We have 14 crystals of three elements and want one with a minimum direct gap of 1.24 eV, give or take 0.10 eV. The minimum direct gap is calculated with rSCAN, using GPAW 26.7.0, for one crystal at a time. Before these calculations, the structures had been relaxed with HSE06, which is not the method used for the values here.

For every candidate we already know the mean atomic mass, as the following table shows.

```
candidate         mean atomic mass (u)
CaSiAs2 (I-42d)                   54.5
GaCuS2 (I-42d)                    49.3
ZnSnP2 (I-42d)                    61.5
NaNbO3 (P4mm)                     32.8
Ba2GeO4 (I4/mmm)                  58.8
KNbO3 (P4mm)                      36.0
InAsO3 (R3m)                      47.5
CsNbO3 (P4mm)                     54.8
InAsF6 (R-3)                      38.0
MgSiAs2 (I-42d)                   50.6
SrSiAs2 (I-42d)                   66.4
InSbF6 (R-3)                      43.8
YAsO3 (R3m)                       42.4
GaAsO3 (R3m)                      38.5
```

Earlier results for crystals of three elements suggest a trend: a higher mean atomic mass usually comes with a smaller minimum direct gap. The choice of candidates follows this trend.

1. The first candidate is KNbO3, and its minimum direct gap comes out as 2.94 eV.
2. The result is above the target, so the next candidate should have a higher mean atomic mass. We take GaCuS2, whose mean atomic mass is 49.3 u, and get 1.25 eV.

So this crystal fits the target within the tolerance, and we stop here.